### Selecting from crystals of two elements by elastic constant C11

Among 12 crystals of two elements, we looked for an elastic constant C11 of 141 GPa, within 10 GPa. The elastic constant C11 was computed with PBE in GPAW for one candidate at a time. The table below lists the volume per atom of each candidate from earlier calculations.

| candidate | structure | volume per atom (Å³) |
|---|---|---|
| ZnNi | CsCl type | 12.1 |
| HfO2 | P4_2/mnm | 12.9 |
| YSn3 | Cu3Au type | 26.2 |
| CaPd2 | cubic Laves | 19.3 |
| LiAl3 | I4/mmm | 16.5 |
| CuRe | P4/mmm | 13.6 |
| MgAu | CsCl type | 18.1 |
| YSe | rock salt | 23.9 |
| CuBr | zinc blende | 23.7 |
| HfRu | CsCl type | 17.1 |
| MgAl | R-3m | 19.5 |
| SiO2 | Fd-3m | 17.6 |

Earlier results for crystals of two elements show that those with a larger volume per atom mostly have a lower elastic constant C11. We used this to guide the choice.

1. We began with CuBr, which gives 51 GPa.
2. To raise the result, we chose MgAl, whose volume per atom is smaller (19.5 Å³). This gives 82 GPa.
3. The result falls short of the target. HfRu, with its smaller volume per atom of 17.1 Å³, gives 373 GPa.
4. A straight line through the last two results points to a volume per atom near 19.0 Å³. The nearest candidate left is CaPd2 (19.3 Å³), and it gives 132 GPa.

Its value matches 141 GPa within the tolerance, so this crystal is the one we looked for.